We want the pressure at which BaSrZrHfO6 (Pmmm) has a lattice parameter a of 4.078 Å, to within 0.003 Å. To find it we run PBEsol in VASP 6.6.1 at several settings. Only 0, 2.5, 5, 7.5 and 10 GPa are available as settings for a run.

At 7.5 GPa the result is 4.086 Å. The current result is too high. It helps to recall that pressure usually shortens the lattice parameters. Following that, we moved to 10 GPa, with a result of 4.069 Å. The search ends without a match. The target of 4.078 Å lies between the results for 7.5 GPa and 10 GPa, which are neighbouring settings, but neither result is within the tolerance. The closer one is 7.5 GPa, with 4.086 Å. A straight line between the two results reaches the target at about 8.7 GPa.